PdPb2 (I4/mcm): determination of the pressure required for a specified lattice parameter a

The task is to find the pressure at which the lattice parameter a of PdPb2 (I4/mcm) reaches 6.886 Å, to within 0.002 Å. Calculations with r2SCAN in VASP are used to answer it. For this study, calculations are possible at 0, 0.5, 1 and 1.5 GPa and at no other setting.

A first calculation at 1.5 GPa yields 6.873 Å.

With the current result too low, the search moves to 1 GPa, because pressure usually shortens the lattice parameters. The new value is 6.886 Å.

This meets the target of 6.886 Å within tolerance. The search is complete after two runs.